r2SCAN+D3(BJ) calculations in VASP 6.6.1 are used to find the strain along [0001] under uniaxial stress at which GeSeS (P3m1) has a volume per atom of 21.126 Å³, to within 0.010 Å³. Calculations can be done at -1.5, -1, -0.5 and 0 % only.

Run 1 at 0 % yields 21.211 Å³. The value so far is too high. Since stretching a crystal usually gives it more volume, the next setting is -1 %, which gives 21.036 Å³. A straight line through the last two runs reaches the target at about -0.49 %. Nearest available setting: -0.5 %, giving 21.123 Å³. This meets the target within the tolerance, and no further runs are needed.